A target Young's modulus among crystals that contain nitrogen

Which of 14 crystals that contain nitrogen has a Young's modulus of 338.64 GPa, within 10.00 GPa? Candidates are calculated one at a time, using PET-OMAD-S in UPET 0.3.1. Known values of the formation energy, from earlier calculations, are as follows:

```
candidate	structure	formation energy (eV/atom)
Nb3C2N	P6_322	-0.8507
Al4Ga2P5N	P3m1	-0.4452
Mg4Si2GeSnN8	P1	-0.9246
YSc4AlN6	C2	-1.8304
YSc7N8	Cmmm	-2.0490
Y2Al2GaN5	R3m	-1.1197
TaNbCN	Cm	-0.8564
Al6P5N	P31m	-0.6466
Ta2NbN3	P-6	-1.3117
ZrHf6InN8	Fm-3m	-1.6045
HfTiN2	Pmmn	-1.9313
ZrCu2N2	P-3m1	-0.5202
InBAsN	R3m	-0.1346
TaWMo3N5	P3m1	-0.6525
```

For crystals that contain nitrogen, formation energy and Young's modulus tend to move in opposite directions. Earlier results show a higher formation energy mostly paired with a lower Young's modulus. This steers the choice. The opening candidate, InBAsN, yields 156.00 GPa. This undershoots. The search turns to Y2Al2GaN5, whose formation energy is lower at -1.1197 eV/atom. The result is 124.66 GPa. The rule of thumb fails for Y2Al2GaN5. The result moved away from the target. The formation energy is only a partial guide. Since the result is below the target, we pick a crystal with a lower formation energy, namely YSc7N8 (-2.0490 eV/atom). It gives 370.17 GPa. The linear estimate calls for a formation energy near -1.9297 eV/atom. The closest remaining candidate is HfTiN2, with -1.9313 eV/atom. The result is 381.90 GPa. The result for HfTiN2 moved away from the target. This goes against the rule of thumb. The formation energy alone does not decide the outcome. As the value is too high, I went on to YSc4AlN6, whose formation energy of -1.8304 eV/atom is higher. The calculation gives 337.52 GPa. This crystal meets the target of 338.64 GPa. The search stops.